I looked for a crystal with an effective hole mass of 0.295 mₑ, within 0.070 mₑ, among 14 crystals that contain lithium, working through them one at a time with LDA in GPAW 26.7.0.

The table below lists the band gap of each candidate, taken from earlier calculations.

```
candidate,structure,band gap (eV)
BaLiBi,P6_3/mmc,0.37
Rb2LiBiCl6,P4/mmm,1.30
LiAlBr4,Cmmm,2.28
Li3HF2,C2/c,6.10
NaLi2Bi,Heusler,0.35
LiI,rock salt,4.29
LiAlSe2,R-3m,1.42
LiInBr4,Cmmm,1.45
Li2SO3,Cc,4.75
SrLiP,P-62m,1.15
Li2MoGeO6,R-3,2.48
Li2VSbO6,R-3,1.84
Li2PtH4,I4/mmm,1.51
CaLiP,P-62m,1.20
```

For crystals that contain lithium, earlier results show the band gap and effective hole mass mostly rise together: where the band gap is larger, the effective hole mass is mostly larger as well. That guided the choice.

The first candidate was LiI, with an effective hole mass of 0.705 mₑ. That is too high, so next I took a crystal with a smaller band gap: Li2MoGeO6, whose band gap is 2.48 eV. It gave 1.914 mₑ. Against expectation, the value for Li2MoGeO6 drifted away from the target, a sign that the band gap is not all that matters. I went on searching. Since the result was above the target, I moved to NaLi2Bi, with a smaller band gap of 0.35 eV, and got 0.133 mₑ. A linear estimate from the last two results gives a band gap of roughly 0.54 eV, so I took BaLiBi, the nearest of those left at 0.37 eV, and got 0.105 mₑ. The rule of thumb failed for BaLiBi, whose result lay further from the target, so the band gap alone does not settle it. The search continued from that point. Being too low, the result pointed to a crystal with a larger band gap. That was SrLiP, at 1.15 eV, with a result of 0.280 mₑ. That matches 0.295 mₑ, so this crystal is the one the search was after.